The question is which of 12 films with (11-20) faces that contain sulfur has an ionisation energy of 4.8 eV, within 0.1 eV. The ionisation energy is calculated with PBEsol in Quantum ESPRESSO, one candidate at a time.

The table below lists the band gap of every candidate, taken from earlier calculations.

```
candidate          crystal structure                    film  band gap (eV)
CdS(11-20)                 NiAs type                  11.5 Å          1.166
ScInSeS(11-20)                     –  7 Å, Se at the surface          0.998
MgZnCd2S4(11-20)                P3m1                  10.0 Å          2.064
ZnGaPS(11-20)                    R3m                   7.6 Å          1.931
MgZn3HgS5(11-20)                 R3m                   3.9 Å          2.397
Pb2SeS(11-20)                   P3m1                   8.4 Å          0.768
Hg5Se4S(11-20)                   R3m                   8.6 Å          0.566
ZnSiCS(11-20)                    R3m                   9.9 Å          1.017
Zn3Cd2SeS4(11-20)                R3m                   7.9 Å          1.877
Mg2Zn3S5(11-20)                  R3m                   5.8 Å          2.767
Zn4TeS3(11-20)                  P3m1                   7.8 Å          2.006
Li2In2SeS3(11-20)                  –  8 Å, Se at the surface          2.295
```

Earlier results show a trend among films with (11-20) faces that contain sulfur: the band gap and the ionisation energy mostly rise together, so a larger band gap points to a higher ionisation energy. The candidates are chosen accordingly.

Pb2SeS(11-20) comes first and gives 4.5 eV. The value is too low, which points to a larger band gap. The next candidate, ZnSiCS(11-20) at 1.017 eV, gives 5.0 eV. A linear estimate from the last two results places the target near a band gap of 0.917 eV. The closest remaining candidate is ScInSeS(11-20) (0.998 eV), which yields 4.8 eV. This crystal is the one sought, which ends the search after three runs.